At what biaxial strain in the (001) plane does Mo4Te7Se (Pm) reach a density of 7.76 g/cm³, to within 0.01 g/cm³? Calculations with rev-vdW-DF2 in VASP can settle this. For this one, runs can be done at -2.4, -1.6, -0.8 and 0 % and nowhere in between.

The run at 0 % is the starting point, and it yields 7.57 g/cm³.

At this point the result is too low. The physics helps here: stretching a crystal usually lowers its density. So -1.6 % is the sensible next step, and it returns 7.76 g/cm³. That is within the tolerance, so the search stops here.